Tuning the bulk modulus of ZrO2 (P4_2/nmc) through the pressure

The bulk modulus of ZrO2 (P4_2/nmc) should come to 244 GPa, within 5 GPa. The question is which pressure achieves this, and r2SCAN calculations in VASP 6.6.1 settle it. Runs were possible at a fixed set of values, namely 0, 5, 10, 15 and 20 GPa.

A first run at 0 GPa returns 193 GPa. The first run sat at one end of the range of settings, and its result came out too low. That leaves settings on one side only. The next run, at 10 GPa, gives 242 GPa. This meets the target closely enough, and the search ends.